The aim was to find the biaxial strain in the (001) plane that brings the mean nearest-neighbour distance of TiMnGa2 (Cmmm) to 2.6584 Å, within 0.0020 Å. I calculated it with PBEsol in VASP. Calculations are possible at 0, +0.75, +1.5 and +2.25 % only, and at no other setting.

My first run was at 0 %, and the result is 2.6372 Å. So far the value is too low. Since stretching a crystal usually moves its atoms apart, I moved to +1.5 %, which gives 2.6583 Å. That result lies close enough to the target of 2.6584 Å, and the search stops after two runs.